The question is which share of Al replaced by In brings the shear modulus of AlP (zinc blende) to 32 GPa, within 1 GPa. Calculations with PBEsol in VASP answer it. Runs are possible only at 0, 25, 50, 75 and 100 %.

Starting at 75 % yields 35 GPa. The result lies above the target. With one point, the trend is unknown. The next run, at 25 %, gives 42 GPa. Fitting a straight line to the last two points puts the target at about 96 %. The run at 100 %, the nearest option, gives 32 GPa. This meets the target of 32 GPa within the tolerance. The search stops after three runs.

The table lists every run described above, in the order made.

| share replaced (%) | shear modulus (GPa) |
|---|---|
| 75 | 35 |
| 25 | 42 |
| 100 | 32 |